### Finding the strain along [1-100] under uniaxial stress that gives GaInN2 (P3m1) a set maximum zone-centre phonon frequency without LO shift

The question is which strain along [1-100] under uniaxial stress brings the maximum zone-centre phonon frequency without LO shift of GaInN2 (P3m1) to 640.5 cm⁻¹, within 0.5 cm⁻¹. Each run uses PBEsol in VASP 6.6.1. Runs can be made at -1.5, -0.75, 0, +0.75 and +1.5 % and at no other settings.

A first calculation at 0 % yields 645.7 cm⁻¹. One run cannot tell which way lowers the value. A run at +1.5 % gives 640.6 cm⁻¹. That meets the target of 640.5 cm⁻¹ within tolerance. The search stops here, after two runs.